### Reaching a set in-plane stress in In2Pt (antifluorite) by varying the biaxial strain in the (001) plane

The question is which biaxial strain in the (001) plane gives In2Pt (antifluorite) an in-plane stress of -0.968 GPa, to within 0.200 GPa. I answered it with PBE calculations in GPAW 26.7.0. Runs are only available at -2, -1, +1 and +2 %.

First run at +1 %, result 1.115 GPa.
More stretching needs more tensile stress. With the current value too high, that points to -1 %, and the run there gives -1.103 GPa.
This is within the tolerance, and the search is done.
An interpolation between the runs puts exactly -0.968 GPa at about -0.88 %.